Using VASP 6.6.1 with PBEsol, we searched for the biaxial strain in the (11-20) plane that brought the volume per atom of SiC (P6_3mc) to 10.566 Å³, within a tolerance of 0.030 Å³. Only the settings -1.2, 0, +1.2 and +2.4 % were available for the calculations.

The starting point was 0 %, with a result of 10.351 Å³. The value obtained so far was too low. Since stretching a crystal usually gives it more volume, the search moved to +2.4 %, which gave 10.778 Å³. A linear estimate based on the last two runs gave about +1.2 %, and the next calculation was made at the nearest setting, +1.2 %. It gave 10.561 Å³. With this value within the tolerance, the search ended.

The runs were performed in the sequence given in the following table.

| strain (%) | volume per atom (Å³) |
|---|---|
| 0 | 10.351 |
| 2.4 | 10.778 |
| 1.2 | 10.561 |